## The pressure that gives Si5Ge2C3 (R3m) a chosen mean nearest-neighbour distance

This entry records a search for the pressure at which Si5Ge2C3 (R3m) attains a mean nearest-neighbour distance of 2.057 Å to within 0.003 Å, using PBEsol in VASP. For this question the available runs cover 0, 2.5, 5 and 10 GPa only.

The search begins at 0 GPa, where the result is 2.085 Å. So far the result is too high. It is known that pressure usually brings the atoms closer together, so 5 GPa is the natural next step, and it gives 2.056 Å. This meets the target of 2.057 Å within the tolerance, and the search is complete.